Which of 11 crystals of space group I4/m has a minimum direct gap of 3.9 eV, within 0.1 eV? The minimum direct gap is calculated for one candidate at a time with PBE in GPAW.

For each candidate, the formation energy from earlier calculations is as follows.

| candidate | formation energy (eV/atom) |
|---|---|
| ZrHfPb2O6 | −2.479 |
| Sr2PtWO6 | −2.121 |
| HfSnPb2O6 | −1.940 |
| PbZrO3 | −2.457 |
| Sr2VIrO6 | −2.169 |
| Sr2ZrHfO6 | −3.308 |
| Sr2RuMoO6 | −2.165 |
| Ca2ZrSnO6 | −2.723 |
| Sr2ScNbO6 | −3.132 |
| HfTiPb2O6 | −2.368 |
| Ca2TaBiO6 | −2.423 |

In earlier results for crystals of space group I4/m, those with a higher formation energy mostly showed a smaller minimum direct gap. Candidates are chosen with this in mind.

Calculation begins with Sr2RuMoO6, whose minimum direct gap is 0.4 eV. Too low, so the search turns to a lower formation energy, choosing Sr2ZrHfO6 (−3.308 eV/atom), which gives 3.9 eV. The search ends here, as this crystal fulfils the requirement.